**NaCNO (R3m): finding the pressure that gives the wanted lattice parameter a**

For NaCNO (R3m), which pressure gives a lattice parameter a of 3.31 Å? A result within 0.02 Å counts. We find out with r2SCAN+rVV10 in VASP 6.6.1. Only a fixed set of settings can be run: 0, 2.5, 5, 7.5 and 10 GPa.

The first run, at 0 GPa, gives 3.51 Å.

The last value was too high. Since pressure usually shortens the lattice parameters, the right move is toward 5 GPa. The result there is 3.31 Å. That falls within the tolerance. We are done after two runs.